## Screening crystals of space group Cm for a target effective electron mass

This entry searches 15 crystals of space group Cm for an effective electron mass of 2.553 mₑ within 0.090 mₑ, calculating one candidate at a time by PBE in Quantum ESPRESSO 7.5.

The minimum direct gap of each candidate is known from earlier calculations and is listed below.

```
candidate	minimum direct gap (eV)
MgZn3Cd3O7	0.34
MgZn2CdO4	0.82
YScGa4N6	2.64
Y2SiGeO7	4.44
YGa4InN6	1.38
Ca4B3SbO10	3.70
Ba3SrBr4O2	3.47
LiZrTiBiO6	3.24
Sc2SiGeO7	4.50
CdSnO3	0.36
CuAg2TeS3I	0.73
Sc3AlB2N6	1.65
YAl2In2N5	1.31
ZnBe5O6	4.08
LaY5O9	4.00
```

In earlier results for crystals of space group Cm, crystals with a larger minimum direct gap mostly had a larger effective electron mass. I rely on this when picking the next candidate.

1. Beginning with Sc3AlB2N6, I get 1.834 mₑ.
2. The result stays under the target, so the next candidate should have a larger minimum direct gap. For LiZrTiBiO6, with 3.24 eV, I get 2.516 mₑ.

This crystal meets the target of 2.553 mₑ, so the search ends here.